A crystal is sought among 12 crystals of space group Cm whose minimum direct gap lies within 0.10 eV of 2.68 eV. The candidates are calculated in turn with PBEsol, run in CP2K.

For all candidates the mean atomic mass is known in advance:

```
candidate   mean atomic mass (u)
ZnCd3Te4                     114
K3TaNb2O9                     42
Ba2SrTi3O9                    43
Sc3AlO6                       26
InAlSb2                       96
ScGa3O6                       35
AlGa2BN4                      29
TaNb2VO10                     41
La2TaSbO8                     59
AlGa3B2N6                     28
Cd3HgTe4                     131
Ta2NbVO10                     48
```

For crystals of space group Cm, earlier results suggest that a higher mean atomic mass usually comes with a smaller minimum direct gap, so the choice follows that trend. First, InAlSb2 is calculated, with a minimum direct gap of 0.48 eV. This is too low, so a crystal with a lower mean atomic mass is taken next: AlGa2BN4, with 29 u. It gives 2.74 eV. Since this value is within the tolerance of the target, the crystal is the one sought, found after two runs.